At which biaxial strain in the (001) plane does the strain normal to the plane of Sc2Nb2CuAu (Cm) come to 1.9 %, within 0.2 %? We run PET-OMAD-S calculations in UPET 0.3.1 to find out. At present the workflow accepts just the settings -1.5, -0.75, +0.75 and +1.5 %.

We begin with a run at +1.5 %, which gives -2.0 %. The last run leaves the value too low. It is known that a crystal that is stretched in a plane usually gets thinner across it. Accordingly, the next run takes -0.75 %, giving 0.9 %. The last two runs define a straight line that meets the target at roughly -1.53 %. We take -1.5 %, the nearest available setting, and obtain 1.9 %. The value is close enough to 1.9 %, so no further runs follow.

The following table collects every run from the steps above in the order we carried them out.

```
strain (%)  normal strain (%)
1.5                      -2.0
-0.75                     0.9
-1.5                      1.9
```